# Target minimum direct gap for BaAl2Te4 (I422), varying the thickness of a film with (100) faces

The question is at which thickness of a film with (100) faces the minimum direct gap of BaAl2Te4 (I422) comes to 2.550 eV, within 0.030 eV. It is settled by HSE06 calculations run in VASP. Before these runs, all structures were relaxed using PBEsol. The settings open to us are limited to 4.2, 8.5, 12.7 and 16.9 Å.

A first calculation at 8.5 Å yields 2.857 eV. The result lies above the target, so a second run at 12.7 Å is needed to find the direction. It gives 2.560 eV. Target reached within the tolerance after two runs, so no further runs are needed.